Finding the biaxial strain in the (100) plane that gives NbAlO4 (P2_12_12) the right strain normal to the plane

The question is which biaxial strain in the (100) plane gives NbAlO4 (P2_12_12) a strain normal to the plane of -0.749 %, within a tolerance of 0.100 %. Each step is a calculation with PBEsol, carried out in VASP. Runs are available at -1, -0.5, +0.5 and +1 % and at no other settings.

To begin with, a run at +1 % gives -1.035 %.

It is known that a crystal that is stretched in a plane usually gets thinner across it. Since the value found so far is too low, the search shifts accordingly to +0.5 %, where the result is -0.524 %. Settings +0.5 % and +1 % sit next to each other in the available range, and the target of -0.749 % falls between their results. Neither is close enough to count, however. The best that can be offered is +0.5 %, which gives -0.524 %, together with a linear estimate of about +0.72 % for where the target would be reached.